Which of 14 crystals that contain calcium has a band gap of 4.15 eV, within 0.20 eV? To answer this, HSE06 calculations in VASP were run for one candidate at a time. The crystal structures had been relaxed with PBEsol before these calculations. The candidates and their known mean atomic masses are listed below.

| candidate | structure | mean atomic mass (u) |
|---|---|---|
| Ba2CaBiN | P4/mmm | 107.5 |
| CaZrTiPbO6 | P4mm | 48.2 |
| CaH2 | Pnma | 14.0 |
| Ca2FeCuO4 | P4/mmm | 32.9 |
| Sr2Ca2AsPBr2 | I4/mmm | 65.1 |
| CsCaHfNbO6 | F-43m | 54.0 |
| CaHfN2 | I4_1/amd | 61.6 |
| CaAuAs | P6_3mc | 104.0 |
| Ca2TiMnO6 | Fm-3m | 27.9 |
| CaSc2ZrO6 | P2_1/c | 31.7 |
| CaZnCdO3 | P3m1 | 44.3 |
| CaTi2SnO6 | P4mm | 35.1 |
| Ca2MgS3 | Immm | 33.4 |
| SrCaTi2O6 | Amm2 | 31.9 |

The search drew on earlier results for crystals that contain calcium, in which a higher mean atomic mass mostly coincided with a smaller band gap.

For Ca2MgS3, the first candidate, the result was 3.62 eV.

Below target, so the search moved to a lower mean atomic mass: Ca2TiMnO6 (27.9 u) gave 2.75 eV.

For Ca2TiMnO6, the value went the wrong way despite the rule of thumb. The mean atomic mass alone did not decide the outcome, and the search went on. Since the value fell short of the target, CaH2 was chosen for its lower mean atomic mass of 14.0 u. Its result was 4.07 eV.

This was the crystal sought, and the search for 4.15 eV ended after three runs.